Among 11 crystals that contain oxygen, we searched for one with a band gap of 4.91 eV to within 0.10 eV. Each candidate was calculated in turn with DD-r2SCANH+SOC as implemented in the unnamed plane-wave code. The crystal structures had been relaxed beforehand with a different method, HSE06.

The candidates and their known mean atomic mass are listed below.

| candidate | structure | mean atomic mass (u) |
|---|---|---|
| Cu2PbO2 | I4_1/amd | 73.3 |
| Zn2SiSnO6 | R3 | 37.4 |
| BaSr3O4 | Pm-3m | 58.0 |
| Zn2GeSnO6 | R3 | 41.8 |
| SrCu4PbO4 | I-4m2 | 61.3 |
| LaCuO2 | R-3m | 58.6 |
| SrCu2O2 | I4_1/amd | 49.3 |
| Sr3MgO4 | Pm-3m | 43.9 |
| Sr3CdO4 | Pm-3m | 54.9 |
| TiZn2SnO6 | R3 | 39.3 |
| HfZn2SnO6 | R3 | 52.4 |

For crystals that contain oxygen, earlier results indicate that the band gap is mostly smaller where the mean atomic mass is higher. The choice of candidates follows this trend. For the first candidate, Zn2SiSnO6, the band gap came out as 5.57 eV. With the result above the target, we turned to Sr3MgO4, whose mean atomic mass of 43.9 u is higher. It yielded 4.94 eV. It is therefore the crystal that was looked for. The search required two runs.